### Tuning the volume per atom of Ti6GaBSb (P-6) through the pressure

To find out at which pressure the volume per atom of Ti6GaBSb (P-6) equals 14.527 Å³ to within 0.070 Å³, a series of r2SCAN calculations was run in VASP 6.6.1. Only the settings 0, 4, 8, 12 and 16 GPa were available for the runs.

At 0 GPa, the first calculation gives 15.951 Å³. It is known that pressure lowers the volume per atom. As the current value was too high, this pointed towards 4 GPa, and that run returned 15.518 Å³. From a linear estimate based on the last two runs, the target should be reached at about 13.2 GPa. Running at the nearest available setting, 12 GPa, gives 14.801 Å³. The last two runs give a straight line that meets the target at roughly 15.1 GPa, and the run at the closest available setting, 16 GPa, gives 14.497 Å³. As this falls within the allowed deviation from 14.527 Å³, the search stopped here, having taken four runs in total.